Searching over pressure for a target effective hole mass in Cu2O (Pn-3m)

For Cu2O (Pn-3m) I wanted the pressure at which the effective hole mass reaches 0.306 mₑ, within 0.007 mₑ. I searched for it with LDA calculations in SIESTA. The geometries were relaxed with r2SCAN in a separate step before I ran these calculations. Runs can be done at 0, 4, 8 and 16 GPa and at no other setting.

The first run, at 0 GPa, gave 0.385 mₑ. The first run, made at the limit of the available settings, produced a value that was too high. All remaining candidates therefore lay on one side of it, and of these I took 8 GPa, which gave 0.311 mₑ. Since this lies within the tolerance, no further runs were needed. The search took two runs in total.